# Finding the biaxial strain in the (0001) plane that gives WTeSe (P-6m2) a chosen volume per atom

At which biaxial strain in the (0001) plane does the volume per atom of WTeSe (P-6m2) equal 22.3 Å³, within 0.1 Å³? Calculations with PBE+D3(BJ) in VASP 6.6.1 settle it. Settings are fixed in advance. They are 0, +1, +2 and +3 %, and runs are possible at these only.

The first run is at 0 %. It gives 22.0 Å³. So far the result is too low. Since stretching a crystal usually gives it more volume, the search moves to +2 %. That run gives 22.7 Å³.

A linear estimate from the last two runs points to about +0.9 %. The closest setting that can be used is +1 %. The result there is 22.3 Å³. This is within the tolerance. The search ends.

The runs above are summarized in the table below. They are listed in the sequence in which they were run.

```
strain (%)  volume per atom (Å³)
0                           22.0
2                           22.7
1                           22.3
```